# Searching crystals of space group P-4m2 for a target elastic constant C12

We search 12 crystals of space group P-4m2 for an elastic constant C12 of 53.4 GPa, allowing 3.0 GPa. One candidate at a time is calculated with PBEsol in VASP.

From earlier calculations, the candidates have the following mean nearest-neighbour distances:

```
candidate,mean nearest-neighbour distance (Å)
Si7Ge,2.3600
Al4Bi2SbAs,2.6297
AlInAs2,2.5121
GePb2C,2.4526
Al2SbP,2.4727
In3CuP2Te2,2.5546
B2SbP,2.0653
GePbC2,2.0735
Co2IN,2.0143
HfNbO4,2.0481
MgCd3S4,2.4958
Pd2NCl,2.1121
```

Among crystals of space group P-4m2, a larger mean nearest-neighbour distance mostly goes with a lower elastic constant C12, as earlier results show. The search uses this to pick candidates. Starting with MgCd3S4, the elastic constant C12 comes out as 38.3 GPa. The value falls short of the target. A crystal with a smaller mean nearest-neighbour distance is next, GePb2C with 2.4526 Å, and it gives 54.7 GPa. This is the crystal sought. It was found after two runs.